Screening crystals that contain platinum for a target shear modulus

Which of 12 crystals that contain platinum has a shear modulus of 67 GPa, within 1 GPa? The shear modulus is calculated with EAM in LAMMPS, one candidate at a time. Each candidate's volume per atom, known from earlier calculations, is shown in the table.

| candidate | volume per atom (Å³) |
|---|---|
| Co3Pt2 (C2/m) | 12.465 |
| Cu4Pt (R-3m) | 12.246 |
| NiCu2Pt (P4/mmm) | 11.692 |
| FeCo3Pt2 (P3m1) | 12.497 |
| NiCu7Ag2Pt2 (Pmmm) | 12.940 |
| NiCu7Ag2Pt2 (Pmm2) | 12.895 |
| Fe2Co3Pt3 (P4mm) | 12.380 |
| AuPd2Pt12 (C2/m) | 15.106 |
| Co2NiPt (Cmmm) | 11.758 |
| Co4Ni8PdPt (P2/m) | 11.620 |
| FeCoPt (Imm2) | 12.107 |
| Ni4Pt (R-3m) | 11.629 |

Earlier results for crystals that contain platinum show that those with a larger volume per atom mostly have a lower shear modulus. This guides the choice.

For NiCu7Ag2Pt2 (Pmmm), the first candidate, the shear modulus is 33 GPa. Too low. Turning to a smaller volume per atom, the next candidate is Co4Ni8PdPt (11.620 Å³), which gives 67 GPa. The search ends here, after two runs: this crystal meets the target, 67 GPa.